Dependence of the mean nearest-neighbour distance of WSnO4 (Pnna) on biaxial strain in the (010) plane

Calculations with CHGNet 0.3.0 in the chgnet package are used to identify the biaxial strain in the (010) plane that brings the mean nearest-neighbour distance of WSnO4 (Pnna) to 1.9475 Å, within 0.0009 Å. The set of permitted settings comprises -2.4, -1.2, 0, +1.2 and +2.4 % and nothing beyond these.

At 0 %, the first run produces a value of 1.9635 Å. The result lies above the target. Since one run alone does not show which way to go, a further calculation follows at +1.2 %. It yields 1.9577 Å. A straight line through the last two runs reaches the target at about +3.3 %. The nearest available setting is +2.4 %, which gives 1.9474 Å. The result is therefore close enough to the target of 1.9475 Å, and the search ends after three runs.